### Minimum direct gap across films with (010) faces: a targeted search

With HSE06 in the unnamed plane-wave code, 10 films with (010) faces are calculated one at a time until a minimum direct gap within 0.10 eV of 1.81 eV is found.

The mean nearest-neighbour distance of each candidate is known from earlier calculations and is listed below.

```
candidate,crystal structure,film,mean nearest-neighbour distance (Å)
Ag2GeTeS2(010),Imm2,17.8 Å,2.38
Sc2TeS2(010),Immm,5.1 Å,2.54
SrAgBiSe3(010),P2_1/m,4.2 Å,2.70
BaMgF4(010),Cmc2_1,21.9 Å,2.08
SrN6(010),Fddd,5.7 Å,1.37
CdSiN2(010),Pna2_1,10.0 Å,1.83
Mg2CdSe3(010),Cc,12.7 Å,2.55
NbGaO4(010),P2/c,11.1 Å,1.88
SrZnO2(010),Pnma,5.0 Å,2.00
InCdAgSe3(010),Cm,10.7 Å,2.58
```

Earlier work on films with (010) faces shows that a larger mean nearest-neighbour distance is mostly found together with a smaller minimum direct gap, and this is used to direct the search.

1. The first candidate is CdSiN2(010), and its minimum direct gap comes out at 2.94 eV.
2. Above target. Next: BaMgF4(010), larger mean nearest-neighbour distance (2.08 Å). Result: 8.60 eV.
3. Against the rule of thumb, BaMgF4(010) lies further from the target than before. The mean nearest-neighbour distance evidently does not decide the matter alone, and the search goes on. Since the value lies above the target, InCdAgSe3(010) is chosen for its larger mean nearest-neighbour distance of 2.58 Å. Its result is 1.81 eV.

That identifies the crystal in question, and the search stops here.